## SiGe2Sn (P-4m2): strain along [001] under uniaxial stress required for a specified volume per atom

The task is to find the strain along [001] under uniaxial stress at which the volume per atom of SiGe2Sn (P-4m2) reaches 25.89 Å³, within 0.02 Å³. Each run is a PBEsol calculation in CP2K 2026.2. Calculations can be performed at 0, +1.2, +2.4 and +3.6 % only.

The search starts at +2.4 %, where the result is 26.04 Å³. It is known that stretching a crystal usually gives it more volume. As the value so far is too high, +1.2 % is the appropriate next setting. It yields 25.89 Å³. The target of 25.89 Å³ is met within the tolerance after two runs.